The aim is to find the strain along [0001] under uniaxial stress that brings the density of AlGaInN3 (P3m1) to 5.624 g/cm³, to within 0.006 g/cm³. Calculations use PET-MAD-S 1.6 in UPET. The available settings are 0, +1.2, +2.4 and +3.6 %, and runs are limited to these.

We start at 0 % and obtain 5.659 g/cm³. Next comes +2.4 %, chosen because stretching a crystal usually lowers its density and the value so far is too high. This run gives 5.586 g/cm³. Next, a linear estimate: about +1.2 %. The nearest available setting is +1.2 %, and it gives 5.624 g/cm³. This lies within the tolerance of the target, so the search ends after three runs.